In this example, the biaxial strain in the (100) plane is sought at which the volume per atom of PbTiO3 (P4mm) reaches 12.424 Å³, within 0.020 Å³. The question is answered by calculations with PBEsol in VASP. It should be kept in mind that runs are possible at -1.5, -0.75, 0, +0.75 and +1.5 % and at no other settings.

The first run is made at 0 %, and a value of 12.585 Å³ is obtained. So far the result is too high. It is known that stretching a crystal usually gives it more volume. Accordingly, -1.5 % is tried next, and 12.351 Å³ is obtained.

A linear estimate from the last two runs puts the target at about -1.03 %. Since the nearest setting that can be used is -0.75 %, the next run is made there. It gives 12.470 Å³. The search ends here without success. Between -1.5 % and -0.75 % there is no further setting, and the target of 12.424 Å³ is passed somewhere between their results, yet both lie outside the tolerance. -0.75 % gives the nearest value, 12.470 Å³. Interpolating linearly, about -1.04 % would be needed.